# A crystal with the wanted c-axis phonon-limited resistivity at 300 K among crystals of three elements

Task: among 9 crystals of three elements, locate one whose c-axis phonon-limited resistivity at 300 K lies within 1.0 μΩ cm of 36.3 μΩ cm. Each candidate gets its own PBEsol calculation in the unnamed plane-wave code. Below, the table gives each candidate with its Fermi velocity from earlier calculations.

```
candidate,structure,mean Fermi velocity (×10⁵ m/s)
ZrTiC,R3m,3.3
TaAl2Cu,P4/mmm,6.5
NbAl2Ir,P4/mmm,4.8
NbIrRu2,P4/mmm,4.8
ZrHfN2,P-6m2,4.9
Ta2PtRu,I4/mmm,5.7
TiMoN,P3m1,5.0
ZrMoC2,P-6m2,4.3
TiTaN2,P-3m1,3.6
```

Earlier results for crystals of three elements show that those with a higher Fermi velocity mostly have a lower c-axis phonon-limited resistivity at 300 K. This guides the choice of candidates.

First candidate: ZrHfN2. Its c-axis phonon-limited resistivity at 300 K comes out at 7.7 μΩ cm.

We need a higher value and turn to ZrTiC, with a lower Fermi velocity of 3.3 ×10⁵ m/s. It returns 36.6 μΩ cm.

This crystal fits 36.3 μΩ cm, so the search closes after two runs.